Calculations with HSE06@PBE in GPAW 26.7.0 show at which biaxial strain in the (001) plane the minimum direct gap of HfO2 (P4_2/nmc) comes to 6.56 eV, within 0.04 eV. A separate relaxation with PBEsol gave the crystal structures used here. We can compute results at 0, +1.5, +3 and +4.5 %, and at no other setting.

We start at +3 %. The result is 6.05 eV. The value is too low. A single run gives no direction, so we try 0 %. The result is 6.59 eV.

The result lies within the tolerance. No further runs are needed. An interpolation between the runs gives about +0.17 % for exactly 6.56 eV.